Which of 13 crystals with the Heusler structure has a lattice parameter a of 8.08 Å, within 0.05 Å? We calculate the lattice parameter a one candidate at a time with MACE-MPA-0 in MACE 0.3.16.

The table below gives the known mean atomic mass of each candidate.

\begin{tabular}{lr}
\hline
candidate & mean atomic mass (u) \\
\hline
TiNbRu2 & 86 \\
Ni2AuSb & 109 \\
Ba2AuAs & 137 \\
Sc2AgAu & 99 \\
BeCo2Si & 39 \\
Li2LuMg & 53 \\
GaCoRe2 & 125 \\
MnRh2Sn & 95 \\
V2MnSi & 46 \\
TbZn2Ga & 90 \\
TiNi2Ag & 68 \\
AlFe2Mo & 59 \\
AlRuMo2 & 80 \\
\hline
\end{tabular}

Since earlier results for crystals with the Heusler structure show a higher mean atomic mass mostly accompanying a larger lattice parameter a, the search among them relied on this tendency. The first calculation, for TiNbRu2, yields 6.25 Å. The value falls short of the target, so the next candidate has a higher mean atomic mass. This is GaCoRe2, with 125 u, and it gives 6.02 Å. The result for GaCoRe2 runs against the rule of thumb and away from the target, indicating that the mean atomic mass does not fully determine it. The search proceeds. With the result too low, the search moves to Ba2AuAs, whose mean atomic mass of 137 u is higher, and obtains 8.08 Å. This is the crystal that was sought, and the search ends here.